**A Young's modulus target and a screen of crystals that contain gallium**

Among 12 crystals that contain gallium, which one reaches a Young's modulus of 149 GPa, within 9 GPa? Candidates are calculated one by one with PET-OMat-S in UPET. Based on earlier calculations, the candidates have the following mean nearest-neighbour distance:

| candidate | structure | mean nearest-neighbour distance (Å) |
|---|---|---|
| Al2Ga2AsP3 | Amm2 | 2.395 |
| AlGa3Sb2As2 | P1 | 2.542 |
| AlGa3Sb2P6 | P1 | 2.427 |
| Ga6Sb3As2P | Pm | 2.510 |
| ZrGaAu | half-Heusler | 2.730 |
| Ga2BiAs | P3m1 | 2.578 |
| Al3Ga3Bi2N4 | Cm | 2.114 |
| Sc2Al3GaN6 | C2/m | 2.084 |
| Al3Ga2InTe6 | Cm | 2.885 |
| VGaO4 | Cmmm | 1.905 |
| AlGa2In3Te6 | Cm | 2.979 |
| AlGa2In5Te8 | C2 | 2.826 |

Earlier results for crystals that contain gallium show that those with a larger mean nearest-neighbour distance mostly have a lower Young's modulus, which helps guide the choice.

First up is AlGa2In5Te8, which gives 30 GPa. That is too low, so a crystal with a smaller mean nearest-neighbour distance comes next: Al2Ga2AsP3, whose mean nearest-neighbour distance is 2.395 Å. It gives 113 GPa. Drawing a straight line through the last two points, the target sits near a mean nearest-neighbour distance of 2.208 Å. The closest remaining candidate is Al3Ga3Bi2N4 at 2.114 Å, which gives 121 GPa. Too low. Moving to a smaller mean nearest-neighbour distance, the next candidate is Sc2Al3GaN6 at 2.084 Å, giving 359 GPa. Unfortunately the search came up empty. What I have so far, combined with the rule used to pick candidates, says the wanted mean nearest-neighbour distance lies between 2.084 Å and 2.114 Å. None of the untried candidates falls in that range. Closest was Al3Ga3Bi2N4, at 121 GPa.